### Dependence of the density of BaSrZrNbO6 (F-43m) on the biaxial strain in the (110) plane

Calculations with PBEsol, performed in GPAW 26.7.0, are used to find the biaxial strain in the (110) plane at which BaSrZrNbO6 (F-43m) has a density of 6.03 g/cm³, allowing a deviation of 0.01 g/cm³. Calculations are available only at the settings -0.8, 0, +0.8 and +1.6 %.

The search begins at 0 %, where the result is 6.10 g/cm³.

The value so far is too high. Since stretching a crystal usually lowers its density, the next run used +0.8 %, which gave 6.04 g/cm³. That result is within the tolerance, and the search is complete after two runs.